How the biaxial strain in the (001) plane controls the strain normal to the plane of In3AuSn (Cm)

The question here is at which biaxial strain in the (001) plane the strain normal to the plane of In3AuSn (Cm) reaches 3.78 %, within 0.30 %, and we answer it with PET-MAD-S 1.6 calculations in UPET. We're limited here, because the only settings available for a run are -2.4, -1.2, +1.2 and +2.4 %.

First we try +1.2 %. That gives -1.37 %.

What we have so far is too low. Physics helps here: a crystal that is stretched in a plane usually gets thinner across it. Following that, the next setting is -1.2 %, and it gives 1.57 %.

Drawing a straight line through the last two points puts the target near -3.0 %, so we go to -2.4 %, the closest available setting, and get 3.58 %.

That is close enough, and with three runs made the search is finished.